Locating a required volume per atom among crystals of space group Cmm2

With r2SCAN+rVV10 in VASP, 9 crystals of space group Cmm2 are calculated one at a time until a volume per atom within 0.600 Å³ of 31.187 Å³ is found.

The candidates with their known mean atomic mass are as follows.

```
candidate   mean atomic mass (u)
In8Te6SeS                 112.20
Al2Ga2Sb3P                 73.71
InBN2                      38.41
ScBN2                      20.95
TaWMo2Si8                  65.11
AlBN2                      16.45
B2PN                       16.65
YScAg2S4                   59.73
BSbN2                      40.15
```

For crystals of space group Cmm2, previous results show that the volume per atom is mostly larger where the mean atomic mass is higher. The next candidate is chosen with this in mind.

Candidate 1: BSbN2. Result: 12.251 Å³.

Below target. Next: In8Te6SeS, higher mean atomic mass (112.20 u). Result: 31.007 Å³.

The result matches the target of 31.187 Å³, so this crystal is the one looked for, found after two runs.